Sought is a crystal among 11 films with (11-20) faces whose surface energy is 0.287 J/m² (within 0.060 J/m²). Candidates are calculated one after the other with PET-OMat-S+D3(BJ), using UPET 0.3.1.

From earlier calculations, the following values of mean nearest-neighbour distance are available for the candidates:

```
candidate	crystal structure	film	mean nearest-neighbour distance (Å)
MgZnO2(11-20)	R3m	9.7 Å	1.9366
ZnCd3Te2Se2(11-20)	P3m1	11.1 Å	2.6243
Zn3CdSe2S2(11-20)	P3m1	6.0 Å	2.3716
AlGaO3(11-20)	R3c	4.9 Å	1.8427
AlIn3P4(11-20)	P3m1	10.2 Å	2.4633
GaSb(11-20)	wurtzite	4.3 Å	2.6306
Ga2In3Sb2As3(11-20)	R3m	8.8 Å	2.5938
ZnHg4Te5(11-20)	R3m	6.8 Å	2.7493
Zr2Pt2SiGe(11-20)	R3m	8.7 Å	2.5654
AlGa4As3P2(11-20)	R3m	5.9 Å	2.3908
Zn3Cd2SeS4(11-20)	R3m	6.0 Å	2.3672
```

Among films with (11-20) faces, a larger mean nearest-neighbour distance has mostly been found together with a lower surface energy in earlier results. The choice of the next candidate was guided by this.

The search is started with MgZnO2(11-20). Its surface energy is found to be 1.454 J/m². Too high a value is found, so the search moves to a larger mean nearest-neighbour distance. For AlIn3P4(11-20), with 2.4633 Å, 0.773 J/m² is obtained. Since the value is too high, a larger mean nearest-neighbour distance is looked for. GaSb(11-20) (2.6306 Å) is chosen and gives 0.569 J/m². The value lies above the target, and a candidate with a larger mean nearest-neighbour distance is taken: ZnHg4Te5(11-20) (2.7493 Å), which gives 0.299 J/m². The target of 0.287 J/m² is met within the tolerance, so this crystal is the one that was looked for.